We look for the biaxial strain in the (001) plane at which GaSb (zinc blende) has a volume per atom of 29.0 Å³. A deviation of up to 0.1 Å³ is accepted. The calculations use r2SCAN in GPAW 26.7.0. The only settings that can be computed are -2, 0, +1 and +2 %.

A first calculation at 0 % yields 28.7 Å³. The current value is too low. From physics, stretching a crystal usually gives it more volume. The search therefore moves to +1 %. This run gives 29.0 Å³. This value is close enough to 29.0 Å³. The search ends after two runs.